Finding the biaxial strain in the (110) plane that gives Si (diamond) a wanted mean nearest-neighbour distance

We want the mean nearest-neighbour distance of Si (diamond) to be 2.3694 Å, within 0.0020 Å, and vary the biaxial strain in the (110) plane to get there. The calculations use PBEsol in SIESTA 5.4.2. The calculations are limited to -1.6, -0.8, 0, +0.8 and +1.6 %, and no other settings are possible.

We start at +1.6 % and obtain 2.3749 Å. The value so far is too high. Since stretching a crystal usually moves its atoms apart, the next setting should lie on the side that corrects this, so the next run uses 0 %. It gives 2.3645 Å. A linear estimate through the two latest runs points to about +0.75 %. Taking the nearest setting, +0.8 %, we obtain 2.3697 Å. That is close enough to the target 2.3694 Å, and the search ends after three runs.